### Tuning the density of Ba2YCu5S6 (C2/m) by biaxial strain in the (100) plane

Calculations with MACE-MPA-0, run in MACE 0.3.16, were set up to find the biaxial strain in the (100) plane at which the density of Ba2YCu5S6 (C2/m) reached 5.09 g/cm³, give or take 0.01 g/cm³. Only a fixed set of settings was available for the simulations: -1.5, -0.75, 0, +0.75 and +1.5 %.

The first run, at 0 %, gave 5.00 g/cm³. The value so far was too low. Since stretching a crystal usually lowers its density, the next run used −1.5 %, which gave 5.09 g/cm³. This result fell within the tolerance, so no further runs were needed. In all, the search took two runs.